Our task is to find, among 10 crystals of space group Pmn2_1, a crystal whose maximum zone-centre phonon frequency without LO shift equals 1835 cm⁻¹ within 20 cm⁻¹. Calculations with PBEsol in VASP are carried out for one candidate at a time. The mean nearest-neighbour distance of each candidate is known from earlier calculations and is listed in the following table.

| candidate | mean nearest-neighbour distance (Å) |
|---|---|
| Zn2SeS | 2.35 |
| MgZnSe2 | 2.47 |
| Ti2CoAuGe2 | 2.47 |
| RuSbAs | 2.50 |
| OsSnSe | 2.50 |
| AlInAsP | 2.43 |
| AgBiF4 | 2.35 |
| Al2SeS | 2.37 |
| InHO2 | 1.43 |
| InAlN2 | 1.95 |

For crystals of space group Pmn2_1, earlier results indicate that the maximum zone-centre phonon frequency without LO shift is mostly lower where the mean nearest-neighbour distance is larger. The choice of candidate is guided accordingly.

1. The first candidate is Zn2SeS. Its maximum zone-centre phonon frequency without LO shift comes out as 320 cm⁻¹.
2. This is too low, so a crystal with a smaller mean nearest-neighbour distance is taken next: InHO2, with a mean nearest-neighbour distance of 1.43 Å. It gives 1843 cm⁻¹.

The result matches the target of 1835 cm⁻¹ within the tolerance, so this is the crystal we were looking for.